A crystal with a target elastic constant C11 among crystals of three elements

The question is which of 8 crystals of three elements has an elastic constant C11 within 9.0 GPa of 85.2 GPa. Calculations with PET-MAD-S 1.6 in UPET 0.3.1 are made for one candidate after another.

The table below lists the mean nearest-neighbour distance for each candidate. The values come from earlier calculations.

| candidate | structure | mean nearest-neighbour distance (Å) |
|---|---|---|
| CsNaF2 | P4/mmm | 2.79 |
| Y4Sb2Te3 | P-43m | 3.02 |
| BaSrH4 | P4/mmm | 2.60 |
| TiMoGe2 | P4mm | 2.66 |
| LiAlS2 | P3m1 | 2.23 |
| Cs3BrCl2 | P-6m2 | 3.52 |
| YInN2 | P4/mmm | 2.39 |
| InAlSb2 | R3m | 2.71 |

Earlier results for crystals of three elements show that those with a larger mean nearest-neighbour distance mostly have a lower elastic constant C11. This guides the choice of candidates. The first candidate, CsNaF2, gives 50.8 GPa. A result that is too low calls for a smaller mean nearest-neighbour distance. The candidate TiMoGe2 has 2.66 Å. It yields 250.9 GPa. A straight line through the last two points indicates a mean nearest-neighbour distance of about 2.77 Å, and InAlSb2, whose mean nearest-neighbour distance of 2.71 Å is the nearest among the rest, returns 80.3 GPa. The target was 85.2 GPa, and this result lies within the tolerance. This crystal is therefore the one that was sought.